Among 10 crystals that contain indium, a crystal with a band gap within 0.1 eV of 1.5 eV is sought. Each candidate is calculated in turn with PBEsol, using GPAW 26.7.0. All calculations start from structures relaxed with r2SCAN. The table below gives the known mean atomic mass of every candidate.

| candidate | structure | mean atomic mass (u) |
|---|---|---|
| Al3InN4 | Pm | 31 |
| NbInO4 | P2/c | 45 |
| InAgSe2 | I4/mcm | 95 |
| In8P7N | P3m1 | 72 |
| GaIn2SbAs2 | Cm | 95 |
| Al2InAsP2 | I-4m2 | 51 |
| AlIn2SbAs2 | I-4m2 | 88 |
| AlGa2In5Sb5P3 | Pm | 90 |
| AlInP2 | R3m | 51 |
| AlGaIn2As4 | Cm | 78 |

The choice is guided by earlier results for crystals that contain indium, in which a higher mean atomic mass mostly coincides with a smaller band gap.

1. We start with AlGa2In5Sb5P3, which gives 0.0 eV.
2. Below the target, the search moves to a lower mean atomic mass and takes Al2InAsP2 (51 u). This gives 1.4 eV.

With a result inside the tolerance, this is the crystal sought, found after two runs.